At which biaxial strain in the (0001) plane does the strain normal to the plane of GaAs (wurtzite) reach 0.524 %, within 0.100 %? This is answered here by calculations with PBE in VASP 6.6.1. The runs were limited to -3, -1.5, +1.5 and +3 %, and any answer has to be chosen from among these settings.

At +3 %, the starting point, the result is -0.905 %. The value so far is too low. Since a crystal that is stretched in a plane usually gets thinner across it, the next setting to try is -1.5 %, which gives 0.535 %. This is within the tolerance, so the search ends here. If one interpolates between the calculated points, 0.524 % itself would be reached near -1.47 %.